Among 12 crystals of four elements, one with a minimum direct gap within 0.08 eV of 4.20 eV is sought. Calculations are performed with r2SCAN+D3(BJ) in VASP 6.6.1 for a single candidate at a time. The crystal structures used in these calculations had previously been relaxed with PBE+D3(BJ). As a basis for the selection, the table lists the previously known mean atomic mass of each candidate.

```
candidate            mean atomic mass (u)
SnPbSbP (R3m)                         120
LiLaPCl (R3m)                          53
GaB5P2N4 (Amm2)                        20
AlSb2AsP2 (Cm)                         68
Bi2Sb2Te3S3 (Cm)                      114
GeSnSe3S (Pm)                          77
Bi2Sb4Te3Se6 (C2/m)                   117
Ga3InSe3S (P3m1)                       74
Na2SnH6O6 (R-3)                        18
BiAsTeSe2 (R3m)                       114
GeSnSe3S (Cm)                          77
Sb6Te6Se2S (Cm)                       112
```

In earlier results for crystals of four elements, the crystals with a higher mean atomic mass mostly have a smaller minimum direct gap. The search makes use of this. The first calculation, for Bi2Sb2Te3S3, gives 0.62 eV. As the result falls short of the target, the next candidate should have a lower mean atomic mass. Na2SnH6O6, at 18 u, is chosen and yields 4.17 eV. Accordingly, this is the crystal sought, and the search is concluded.